# A target volume per atom among crystals that contain bromine

Which of 16 crystals that contain bromine has a volume per atom of 17.820 Å³, within 0.600 Å³, is determined by calculating the volume per atom for one candidate at a time with PET-MAD-S 1.6+D3(BJ) in UPET.

For every candidate, the mean atomic mass is available in advance, as listed here.

```
candidate,structure,mean atomic mass (u)
NaBrF,I4/mmm,40.6
ZnCdBr2Cl2,Cm,68.1
K5Br2Cl3,R-3m,46.2
CsBrF,I4/mmm,77.3
ZnCdAsBr,R3m,83.2
Cs2Ca2Br3Cl3,Pmm2,69.2
Li2BrCl,Imma,32.3
Cd3Br2Cl4,P-1,71.0
HgH4C3Br2N,P-1,37.7
Ag3BrCl2,Immm,79.1
NbBr4,C2/m,82.5
Ca4CBr4,I4/mmm,54.7
MgZnBr4,P2/m,68.2
Li2BrCl,R-3m,32.3
Zr2Br5Cl3,P1,68.8
Cs2Ba2Br3Cl3,Pmm2,88.7
```

Earlier results for crystals that contain bromine show that those with a higher mean atomic mass mostly have a larger volume per atom. For crystals that contain bromine, this is used to guide the choice. The volume per atom of K5Br2Cl3, taken first, comes out as 32.106 Å³. As the last value lies above the target, Li2BrCl (Imma), with a lower mean atomic mass of 32.3 u, follows. It yields 18.062 Å³. The target is met by Li2BrCl (Imma), at 18.062 Å³, after two runs.